Among 10 crystals of space group Cm, one with a band gap of 0.377 eV, within 0.040 eV, was sought by calculating candidates in sequence with GPAW and LDA.

For all candidates the mean atomic mass is known beforehand, as shown here.

| candidate | mean atomic mass (u) |
|---|---|
| Si2Ge3 | 54.8 |
| Al4AsP3 | 34.5 |
| ZrHfIn4Si2O14 | 45.9 |
| Al2InSb2As | 81.2 |
| GaIn4As5 | 90.4 |
| Al2In3BAs6 | 71.6 |
| GaAlSb2 | 85.1 |
| LiAsSe2 | 60.0 |
| Zn6Te3SeS2 | 76.5 |
| GeSnTe2 | 111.6 |

Among crystals of space group Cm, a higher mean atomic mass has mostly gone with a smaller band gap in earlier results. This guided the choice of candidates.

A first calculation for Al2In3BAs6 gave 0.301 eV. The value was too low. LiAsSe2 has a lower mean atomic mass (60.0 u) and gave 0.323 eV. As the result was below the target, the next candidate needed a lower mean atomic mass. Si2Ge3, with 54.8 u, gave 0.381 eV. With this result inside the tolerance, this crystal is the one sought, found after three runs.